Using HSE06@PBE in GPAW 26.7.0, we look for the shear strain between [010] and [100] that brings the minimum direct gap of Pb3IF5 (Cmc2_1) to 4.373 eV, within 0.006 eV. The crystal structures were relaxed beforehand with r2SCAN. We can run calculations at 0, +1.2, +2.4 and +3.6 % and at no other settings.

A first calculation at +3.6 % yields 4.299 eV. The first run used the setting at one end of the range, and its value came out too low. That leaves only the settings on one side, so +2.4 % is tried next. It gives 4.339 eV.

From a straight line through the last two runs, the target should lie near +1.4 %. A run at +1.2 %, the nearest setting on offer, gives 4.377 eV. That is close enough to the target of 4.373 eV, and the search stops after three runs.